I looked for the share of Si replaced by Sn that brings the mean nearest-neighbour distance of SiGe3 (R3m) to 2.4613 Å, within 0.0090 Å, using LDA in the unnamed plane-wave code. Only 0, 33.3, 66.7 and 100 % are available as settings for the runs, so intermediate values can't be checked directly.

I started at 33.3 % and got 2.4143 Å. That's too low, and from one run there's no telling which way to go, so the second run is at 100 %. It gives 2.4849 Å.

The linear estimate from the last two runs is about 78 %. I used the nearest available setting, 66.7 %, and got 2.4393 Å. No setting hits the target here. 66.7 % and 100 % are neighbours, and 2.4613 Å lies between their results, but neither lands within the tolerance. The closest is 66.7 %, with 2.4393 Å. A straight line between the two results reaches 2.4613 Å at about 83 %.